Using PBE in GPAW, candidates from 10 carbon-doped crystals that contain germanium are calculated one after another to find a maximum gap near the Fermi level of 0.360 eV, within 0.060 eV. Each candidate's distance to the site's neighbours, known from earlier calculations, appears in the following table.

<table>
<tr><th>candidate</th><th>crystal structure</th><th>defect</th><th>mean distance to neighbours (Å)</th></tr>
<tr><td>SiGe</td><td>P3m1</td><td>C-doped, cell of 54 atoms</td><td>2.079</td></tr>
<tr><td>Si5Ge</td><td>P-3m1</td><td>C-doped, cell of 36 atoms</td><td>2.011</td></tr>
<tr><td>Ge5SnN8</td><td>R-3m</td><td>C-doped, cell of 28 atoms</td><td>2.065</td></tr>
<tr><td>GeS</td><td>R3m</td><td>C-doped, −3% biaxial strain in the (0001) plane, cell of 32 atoms</td><td>1.745</td></tr>
<tr><td>Si7Ge3</td><td>Imm2</td><td>C-doped, cell of 30 atoms</td><td>2.011</td></tr>
<tr><td>Si3Ge3N8</td><td>Imm2</td><td>C-doped, cell of 28 atoms</td><td>1.958</td></tr>
<tr><td>Si2GeN4</td><td>R3m</td><td>C-doped, cell of 28 atoms</td><td>1.948</td></tr>
<tr><td>SiGeN2O</td><td>Cm</td><td>C-doped, cell of 30 atoms</td><td>1.881</td></tr>
<tr><td>Ge3N4</td><td>P6_3/m</td><td>C-doped, cell of 28 atoms</td><td>1.924</td></tr>
<tr><td>Si5GeN8</td><td>Pm</td><td>C-doped, cell of 42 atoms</td><td>1.837</td></tr>
</table>

For carbon-doped crystals that contain germanium, earlier results point to a link: a larger distance to the site's neighbours usually comes with a smaller maximum gap near the Fermi level. The search uses this as a guide.

For C-doped Ge3N4, the first candidate, the maximum gap near the Fermi level comes out as 0.810 eV. This is too high, so a crystal with a larger distance to the site's neighbours is next: C-doped Si5Ge, with 2.011 Å. It gives 0.488 eV. According to a straight line through the last two points, a distance to the site's neighbours of about 2.046 Å should meet the target. The closest remaining choice, C-doped Ge5SnN8 at 2.065 Å, gives 0.560 eV. Against the rule of thumb, C-doped Ge5SnN8 takes the result further from the target. The distance to the site's neighbours alone does not decide, and the search goes on. With the result too high, C-doped SiGe is chosen for its larger distance to the site's neighbours of 2.079 Å. It yields 0.322 eV. After four runs, C-doped SiGe reaches 0.322 eV and so meets the target of 0.360 eV.